**A search among crystals of three elements for a prescribed density**

This study searches 10 crystals of three elements for a density of 11.11 g/cm³ within 0.30 g/cm³. Each candidate is evaluated in turn with PBE as implemented in the unnamed plane-wave code. The mean atomic mass, already known for every candidate, is listed below.

```
candidate  structure  mean atomic mass (u)
Li2AuF5         Cmcm                 38.23
LaSc3N4        Pm-3m                 41.23
LiAuO           Fddd                 73.30
RuWN           I-4m2                 99.64
HfSnO4          Pmmn                 60.20
Be4Se3S        P-43m                 38.13
TiAl4Mo         Amm2                 41.96
CoMoSi4       P4/mmm                 44.54
Sc4C3N         Pm-3m                 28.73
Hf3Si3N8         P-6                 52.27
```

The choice of candidates is guided by the observation, from earlier results for crystals of three elements, that a higher mean atomic mass tends to coincide with a higher density.

The search starts with HfSnO4, yielding 8.56 g/cm³. Since the result lies below the target, the next candidate should have a higher mean atomic mass. The choice is RuWN (99.64 u), giving 13.82 g/cm³. A linear estimate based on the two latest results gives a mean atomic mass of about 79.32 u. The closest remaining crystal, LiAuO (73.30 u), yields 9.15 g/cm³. The search concludes without identifying a suitable crystal. The data gathered so far, together with the search criterion, place the required mean atomic mass in the range 73.30 u to 99.64 u, yet no candidate still awaiting calculation lies in this range. The nearest value, 9.15 g/cm³, belongs to LiAuO.